This section determines the strain along [11-20] under uniaxial stress at which V4P2C (P-62m) has a volume per atom of 11.70 Å³, within 0.01 Å³, using PBE in VASP. Only the following settings are available for the runs: -4.5, -3, -1.5 and 0 %.

Starting at 0 %, the calculation yields 11.85 Å³. Because stretching a crystal usually gives it more volume, a value that is too high calls for a move toward −3 %. The run there gives 11.70 Å³. The target of 11.70 Å³ is met within the tolerance, and no further runs are needed.